At which biaxial strain in the (0001) plane does the strain normal to the plane of HfNb3O8 (R-3m) come to -2.416 %, within 0.200 %? I tried to answer this with PET-OMAD-S calculations in UPET. Only the following settings could be computed: -2, -1, +1 and +2 %.

I began with +1 %, which gives -1.219 %. So far the value was too high. It is well established that a crystal that is stretched in a plane usually gets thinner across it, so the next setting to try was +2 %, and it gave -2.433 %. That is close enough to the target of -2.416 %, so the search ends after two runs.